Reaching a chosen volume per atom in Si2Ge3C3 (Pm) by adjusting biaxial strain in the (100) plane

Our aim is to tune the biaxial strain in the (100) plane until the volume per atom of Si2Ge3C3 (Pm) equals 14.13 Å³ within 0.02 Å³, with every step computed using PBEsol in GPAW. The settings available for the runs are limited to 0, +0.8, +1.6 and +2.4 %.

We begin at 0 %, where the calculation yields 13.73 Å³.

The result up to this point is too low. It is known that stretching a crystal usually gives it more volume, so the setting has to be shifted accordingly, and with +1.6 % the calculation gives 13.99 Å³.

If the last two results are joined by a straight line, the target falls at about +2.46 %. The closest setting on offer is +2.4 %, which gives 14.12 Å³.

This lies within the tolerance of the target, so the search ends here.